**Effect of shear strain between [1-100] and [11-20] on the band gap of Al3AsP2 (P3m1)**

Calculations with LDA in GPAW locate the shear strain between [1-100] and [11-20] that brings the band gap of Al3AsP2 (P3m1) to 0.918 eV, within 0.020 eV. The runs are restricted to 0, +2.25, +4.5 and +6.75 %.

Initially, at 0 %, the value is 1.207 eV.

Since the result at the extreme setting was already too high, the search continues on the one remaining side with +4.5 %, which gives 0.912 eV. The target of 0.918 eV is thus met within the tolerance.